## Worked example: searching crystals that contain sodium for a target formation energy

Our goal is a crystal with a formation energy of -1.39 eV/atom, allowing 0.03 eV/atom either way. There are 13 crystals that contain sodium to choose from, and each calculation, done with LDA in CP2K, covers one of them. For each candidate, the mean nearest-neighbour distance is known from earlier calculations and is shown in the table.

| candidate | structure | mean nearest-neighbour distance (Å) |
|---|---|---|
| Na2CdSe2 | Ibam | 2.715 |
| NaMgSb | P4/nmm | 2.947 |
| Na3InCo2O6 | C2/m | 2.025 |
| K5Na3S4 | P-43m | 2.986 |
| NaTlO2 | R-3m | 2.324 |
| Na2MgSe2 | Ibam | 2.657 |
| Na4PbO3 | Cc | 2.178 |
| NaInBr4 | P3m1 | 2.833 |
| NaInSe2 | I4/mcm | 2.757 |
| NaLaTe2 | R-3m | 3.189 |
| Na2ZnSnO4 | P-1 | 2.126 |
| NaBiO3 | C2/m | 2.157 |
| K3Na5S4 | P-43m | 2.883 |

For crystals that contain sodium, earlier results show the mean nearest-neighbour distance and the formation energy mostly rising together, so a larger mean nearest-neighbour distance suggests a higher formation energy. That guides our choice. Starting with Na2CdSe2, we get -0.86 eV/atom. Too high a result points to a smaller mean nearest-neighbour distance, and Na2ZnSnO4, at 2.126 Å, is calculated next, yielding -1.84 eV/atom. A straight line through the last two results puts the target at a mean nearest-neighbour distance of about 2.396 Å. Of the remaining candidates, NaTlO2 comes nearest (2.324 Å), and it gives -1.28 eV/atom. A linear estimate from the last two results suggests a mean nearest-neighbour distance of roughly 2.285 Å. We take Na4PbO3, whose mean nearest-neighbour distance of 2.178 Å is nearest, and get -1.41 eV/atom. The result is close enough, so the search can stop here with this crystal.